To find the share of Cd replaced by Mg that brings the longitudinal speed of sound of CdS (zinc blende) to 4.582 km/s within 0.100 km/s, a series of r2SCAN calculations was run in the unnamed code. Calculations are, however, available only at 0, 25, 50, 75 and 100 %, so the answer must be drawn from these settings alone.

The first run, at 0 %, gives 4.199 km/s. At the extreme setting tried first, the value came out too low. This leaves only the settings on one side of it, and of these 50 % is the next to be tried, yielding 4.950 km/s. Drawing a straight line through the two most recent results, one expects the target at roughly 25 %. At 25 %, the nearest available setting, the value is 4.518 km/s. With the target met to within the tolerance, nothing further is required.

The runs described above are listed in the table below, in the order in which they were carried out.

| share replaced (%) | longitudinal speed of sound (km/s) |
|---|---|
| 0 | 4.199 |
| 50 | 4.950 |
| 25 | 4.518 |